One of 8 crystals that contain arsenic is wanted with a mean nearest-neighbour distance of 2.58 Å, within 0.01 Å. Candidates are calculated one at a time with PET-OMAD-S, using UPET. The mean atomic mass of all candidates is already available and is shown below.

```
candidate      structure  mean atomic mass (u)
Al4AsPS3           P-6m2                 34.44
MgZnSi2Sb2As2         C2                 67.40
TaAs              I4_1md                127.94
GaIn3As2P2         P-4m2                 78.25
GaAlAs2               Pm                 61.64
TaWMo2As4           Pmm2                107.05
ZnGeAs2             Aem2                 71.96
LiAsSe2               Cc                 59.95
```

Earlier results for crystals that contain arsenic offer a useful guide: among them, a higher mean atomic mass mostly goes with a larger mean nearest-neighbour distance. That pattern shapes the choice of which candidate to try.

The calculation begins with GaAlAs2 and returns 2.45 Å. The value lies below the target. A higher mean atomic mass is needed, and TaWMo2As4, with 107.05 u, gives 2.55 Å. Drawing a straight line through the two latest results suggests a mean atomic mass of roughly 120.67 u. The nearest remaining candidate is TaAs, at 127.94 u, which yields 2.60 Å. The search closes here with nothing found. The results so far, read together with the rule that guided each choice, place the wanted mean atomic mass between 107.05 u and 127.94 u. No candidate left to try lies in that range, and the closest any result came was TaAs's 2.60 Å.